For Zr2TaMoC4 (C2/m), I searched for the biaxial strain in the (100) plane that gives a mean nearest-neighbour distance of 2.284 Å within 0.003 Å, using PBE in VASP. Only -3, -1.5, 0, +1.5 and +3 % can be run, and nothing in between.

I began at 0 % and got 2.252 Å.

Current result: too low. Stretching a crystal usually moves its atoms apart, so the correction points one way, and +3 % is the next run. It gives 2.283 Å. This meets the target within the tolerance. Total: two runs.